For MoP (WC type), we search for the pressure that gives a density of 7.571 g/cm³ within 0.020 g/cm³. The calculations use PBEsol in VASP. Calculations are possible at 0, 4, 8 and 16 GPa and at no intermediate or further settings.

At 0 GPa, the first run yields 7.450 g/cm³. The value so far is too low. Since pressure raises the density, the next run moves to 8 GPa, which gives 7.692 g/cm³. A linear estimate from the last two runs places the target near 4.0 GPa. We run at 4 GPa, the closest setting available, and obtain 7.574 g/cm³. With this value inside the tolerance, no further run is needed.